Screening crystals that contain arsenic by density

The task is to find which of 15 crystals that contain arsenic has a density of 3.74 g/cm³, within 0.10 g/cm³. The density is calculated for one candidate at a time, with PBE in VASP.

Known values of the mean atomic mass for the candidates are these.

```
candidate  structure  mean atomic mass (u)
B2AsN          I-42d                    28
As2Se          P-4m2                    76
InAsS4        P4/mmm                    53
AsS5          P6/mmm                    39
Al2As           P4mm                    43
BiAs       CsCl type                   142
As2Te       I4_1/amd                    92
In3As          P-6m2                   105
AlAs        P6_3/mmc                    51
GeAs            I4mm                    74
AlGa5As6        P31m                    69
Sn5As3         P-6m2                   102
AlIn2As3        Imm2                    80
As3P2          P-3m1                    57
Al2Ga3As5         C2                    64
```

The candidates are crystals that contain arsenic. For such crystals that contain arsenic, earlier results link a higher mean atomic mass with a higher density in most cases. The choice relies on this link. AlIn2As3 is calculated first. Its density is 4.86 g/cm³. The result is too high. Next comes As3P2, with a lower mean atomic mass of 57 u. Its value is 4.81 g/cm³. This lies above the target. The search moves to a lower mean atomic mass. The candidate is AsS5 (39 u), and it gives 3.35 g/cm³. The last two results define a straight line. It reaches the target at a mean atomic mass of roughly 44 u. Al2As, at 43 u, is the nearest remaining crystal. It yields 3.60 g/cm³. That is too low. The next candidate has a higher mean atomic mass. It is AlAs, with a mean atomic mass of 51 u. It gives 3.75 g/cm³. This is the crystal sought. The search is complete.